Using PBE+D3(BJ) in VASP, we calculate the mean nearest-neighbour distance of Sb2SeSI2 (Pmn2_1) at several values of the biaxial strain in the (001) plane until it reaches 2.775 Å, within 0.001 Å. Calculations are available only at -3, -2, -1 and 0 %, so the answer has to be chosen from among these settings.

The first run, at 0 %, gives 2.764 Å. We started at one end of the available settings, and the value there is too low. Only the settings on the opposite side can help, so the next run uses −2 % and yields 2.771 Å. Taking the last two runs as points on a straight line puts the target at roughly −3.1 %. Running at −3 %, as near to that as the settings allow, gives 2.775 Å. This is within the tolerance, so the search ends here after three runs.